Search of films that contain boron for a given electron affinity

Search across 10 films that contain boron. Target electron affinity: 4.912 eV ± 0.070 eV. Each candidate is run with LDA in CP2K. For each candidate, band gap is already known from earlier calculations:

\begin{tabular}{lrrr}
\hline
candidate & crystal structure & film & band gap (eV) \\
\hline
B3AsN2(100) & Imm2 & 8.6 Å & 1.5 \\
AlB2N3(010) & Cm & 7.9 Å & 2.5 \\
AlBSb2(11-20) & R3m & 4.0 Å & 1.1 \\
B6AsP2N3(10-10) & P31m & 8.7 Å & 0.5 \\
BAs(110) & zinc blende & 15.3 Å & 0.3 \\
BSbO4(100) & I-4 & 4.8 Å & 3.3 \\
B6P(0001) & R-3m & 7.9 Å & 1.1 \\
Ga2BSb2As(100) & Imm2 & 4.0 Å & 0.9 \\
BP(110) & zinc blende & 12.8 Å & 0.3 \\
ScBSe3(100) & I-4m2 & 3.6 Å & 0.4 \\
\hline
\end{tabular}

Guide for the selection: in earlier results for films that contain boron, band gaps and electron affinities mostly move in opposite directions.

Starting point B6AsP2N3(10-10), result 4.168 eV. This lies below the target. A crystal with a smaller band gap is tried next: BAs(110), at 0.3 eV. The result is 4.941 eV. The result is close enough to 4.912 eV, so this crystal is the one. Search finished.